The aim was a Fermi velocity of 10.491 ×10⁵ m/s for PbBi (P4/mmm), within 0.030 ×10⁵ m/s, by adjusting the biaxial strain in the (110) plane. All runs were PBE calculations in ABINIT. We can run at -3, -2, -1 and 0 %, but not at anything in between or beyond those.

To begin with I did a run at 0 % and got 11.005 ×10⁵ m/s. The first run used a setting at one end of the range, and its result was too high. That leaves only the settings on one side, so I tried -2 % next, which gave 10.672 ×10⁵ m/s. Fitting a straight line to the last two runs points to about -3.1 %. The run at -3 %, as close to that as the settings allow, gave 10.472 ×10⁵ m/s. That falls within the tolerance, so no further runs were needed.